Which of the crystals that contain magnesium came closest to the wanted effective hole mass

Which of 11 crystals that contain magnesium had an effective hole mass of 1.238 mₑ, within 0.050 mₑ? To find out, we calculated the effective hole mass of one candidate at a time, using PBEsol in the unnamed plane-wave code.

Before starting, we collected the band gap of every candidate from earlier calculations, as shown in the following table.

```
candidate      structure  band gap (eV)
Mg3ZnCd2Se3S3       P31m            1.6
Sr2MgSb2          Cmc2_1            0.8
Mg2TeSe             R-3m            0.5
MgZnSi2N4             Pc            3.5
MgZnO2             P-3m1            1.9
Mg2Zn2HgSe5        I-4m2            0.9
Mg4As2Se           P-6m2            0.5
LiMg4B3N6          Im-3m            1.3
MgSc2HfO6          P-3m1            3.1
MgTiZnSnO6            R3            2.8
Mg6Se5S               R3            2.6
```

We used a trend seen in earlier results for crystals that contain magnesium: those with a larger band gap mostly had a larger effective hole mass. This guided which candidate we picked.

1. The search started with MgSc2HfO6. The calculation gave 5.502 mₑ.
2. We were above the target. Following the rule of thumb, we tried Mg4As2Se, whose band gap of 0.5 eV is smaller. The result was 0.476 mₑ.
3. A straight line through the last two results put the target at a band gap of about 0.9 eV. Of the candidates left, Mg2Zn2HgSe5 came nearest (0.9 eV), and it gave 0.297 mₑ.
4. The calculation for Mg2Zn2HgSe5 moved away from the target. This went against the rule of thumb, so the band gap did not tell the whole story. The search continued. Since the value was too low, the next candidate needed a larger band gap. We took Mg3ZnCd2Se3S3 (1.6 eV), which gave 0.345 mₑ.
5. This was too low, so next we chose a crystal with a larger band gap: MgZnO2, whose band gap is 1.9 eV. It gave 1.250 mₑ.

This crystal met the target of 1.238 mₑ within the tolerance, so we stopped.